### A crystal with a chosen effective electron mass from among crystals of three elements

Among 10 crystals of three elements, we look for an effective electron mass of 0.371 mₑ, allowing 0.030 mₑ. Candidates are calculated one after another with rVV10 in Quantum ESPRESSO.

For each candidate, the minimum direct gap is already known from earlier calculations:

| candidate | structure | minimum direct gap (eV) |
|---|---|---|
| Hf3SnS8 | P-3m1 | 1.62 |
| CdSn3O4 | P4mm | 1.25 |
| YSiTe3 | P-31m | 0.93 |
| MgHfAs2 | I-42d | 1.61 |
| B6AsN5 | R32 | 1.65 |
| Rb2CaH4 | I4/mmm | 3.22 |
| ZrHf3S8 | P-3m1 | 1.45 |
| PbBi2Te4 | R-3m | 0.39 |
| HgPbS2 | P3m1 | 0.73 |
| MgSnS2 | P4/nmm | 1.14 |

For crystals of three elements, earlier results suggest that the effective electron mass is mostly larger where the minimum direct gap is larger, and the search follows this trend. Our first calculation, for Hf3SnS8, yields 0.576 mₑ. The value is above the target. The next candidate should have a smaller minimum direct gap. MgSnS2 has 1.14 eV, and it gives 0.541 mₑ. The result is above the target. Next is HgPbS2, with a smaller minimum direct gap of 0.73 eV, giving 0.179 mₑ. The last two results point, on a straight line, to a minimum direct gap of about 0.95 eV. The nearest remaining crystal is YSiTe3, with 0.93 eV, giving 0.423 mₑ. We stop the search after four runs. Our results indicate a minimum direct gap in the range from 0.73 eV to 0.93 eV for the wanted crystal, aiming at 0.371 mₑ. None of the candidates not yet tried falls within this window. YSiTe3's result, 0.423 mₑ, came closest.